We look for a crystal among 14 crystals of space group Cmmm that contain gold whose density of states near the Fermi level is 0.65 states/eV per atom, to within 0.05 states/eV per atom. Candidates are calculated one by one with PBEsol in VASP.

Earlier calculations give the volume per atom for every candidate, as shown in the following table.

| candidate | volume per atom (Å³) |
|---|---|
| AuPd3 | 15.1 |
| AuPt3 | 15.4 |
| Mn3Zn2Au | 13.8 |
| MnAu5 | 16.6 |
| AuRh3 | 14.3 |
| Zr2InNiAu | 18.4 |
| Na4Au3 | 20.0 |
| In3Ni2Au | 18.4 |
| AgAu3 | 16.9 |
| Mn3AuPd2 | 14.7 |
| V5Au | 13.5 |
| Nb3Au | 17.2 |
| Y2MgNiAu | 21.2 |
| ZnAu3 | 16.4 |

In earlier results for crystals of space group Cmmm that contain gold, the density of states near the Fermi level was mostly lower when the volume per atom was larger. The next candidate is chosen with this in mind. For the first candidate, AuRh3, the density of states near the Fermi level comes out as 1.65 states/eV per atom. The result lies above the target, so the search moves to a larger volume per atom. Na4Au3, at 20.0 Å³, gives 0.26 states/eV per atom. Too low. Moving to a smaller volume per atom, the search takes In3Ni2Au, at 18.4 Å³, which returns 0.50 states/eV per atom. The last two results, joined by a straight line, suggest a volume per atom of about 17.4 Å³. Among those left, Nb3Au (17.2 Å³) is closest. The result is 0.68 states/eV per atom. This crystal is the one the search was for. It took four runs to find it.